The question is which of these 8 crystals that contain indium has a band gap of 0.24 eV, within 0.06 eV. The band gap is calculated with PBE in CP2K, one candidate at a time. The crystal structures were relaxed with PBEsol beforehand, and these calculations use those geometries.

For each candidate the mean atomic mass is already available, as listed here.

```
candidate      structure  mean atomic mass (u)
GaInN2               R3m                    53
InBi            wurtzite                   162
Y2Sc2InN5            R3m                    45
In3Sb2As            P3m1                   110
YScIn2N4              Cm                    52
In2GeSnO7             Cm                    48
In2AgAu3            C2/m                   155
Y3ScAl4In4N12       P3m1                    44
```

The choice follows a trend seen in earlier results for crystals that contain indium: those with a higher mean atomic mass mostly have a smaller band gap.

I started with Y3ScAl4In4N12 and got a band gap of 1.56 eV. That is too high, so the next pick has a higher mean atomic mass: In2AgAu3, with 155 u. It gives 0.00 eV. The last result lies below the target. Going to a lower mean atomic mass, the choice is In3Sb2As with 110 u, giving 0.00 eV. That is too low, so the next pick has a lower mean atomic mass: GaInN2, with 53 u. It gives 0.23 eV. This is close enough to 0.24 eV, and the search ends here after four runs.